## Debye temperature across crystals of two elements and the search for a target value

The task is to pick out, from 15 crystals of two elements, a crystal whose Debye temperature is 325.5 K within 10.0 K. Each candidate is calculated in turn with LDA, using CP2K 2026.2. From earlier calculations, the volume per atom of each candidate is already known. Here they are:

| candidate | structure | volume per atom (Å³) |
|---|---|---|
| SiGe | NiAs type | 17.211 |
| SnS2 | Fd-3m | 22.315 |
| Si7Sn | Pmm2 | 20.965 |
| LaBi | rock salt | 34.519 |
| SbP3 | Pm | 19.812 |
| InAs | zinc blende | 27.644 |
| InN | zinc blende | 15.287 |
| SiC | rock salt | 7.985 |
| InP | wurtzite | 24.890 |
| CdS | wurtzite | 24.431 |
| InN | rock salt | 12.401 |
| GaAs | NiAs type | 18.521 |
| TiZn3 | Cu3Au type | 13.859 |
| PbTe | rock salt | 32.043 |
| InSb | Cmcm | 26.685 |

For crystals of two elements, earlier results suggest that the volume per atom and the Debye temperature mostly move in opposite directions: a larger volume per atom tends to mean a lower Debye temperature. I chose the candidates with this in mind.

Starting with SiC, the result was 1225.5 K.

The value is too high, so the next choice was PbTe, whose volume per atom is larger at 32.043 Å³. It came out at 196.9 K.

Drawing a straight line through the last two results, the target should lie near a volume per atom of 29.035 Å³. The closest remaining candidate is InAs (27.644 Å³), which gave 242.2 K.

The linear estimate from the last two results is a volume per atom of about 19.555 Å³. The remaining candidate nearest to that is SbP3, at 19.812 Å³, and it gave 319.5 K.

Since that is close enough to 325.5 K, this crystal is the one the search was meant to find, and the search ends after four runs.